### Which biaxial strain in the (0001) plane brings Hf2V (P-3m1) to the wanted volume per atom

The question was at which biaxial strain in the (0001) plane the volume per atom of Hf2V (P-3m1) reaches 19.699 Å³, within 0.050 Å³. I answered it with PBE calculations in VASP. Runs are possible at -2, -1, 0, +1 and +2 % and at no setting in between.

At +1 %, the first result was 19.908 Å³. With the current value too high, and given that stretching a crystal usually gives it more volume, the sensible next step was -1 %. It produced 19.461 Å³.

A linear estimate from the last two runs gives about +0.1 %. Running at 0 %, the nearest setting available, gave 19.684 Å³. This lands close enough to the target of 19.699 Å³, and the search ended after three runs.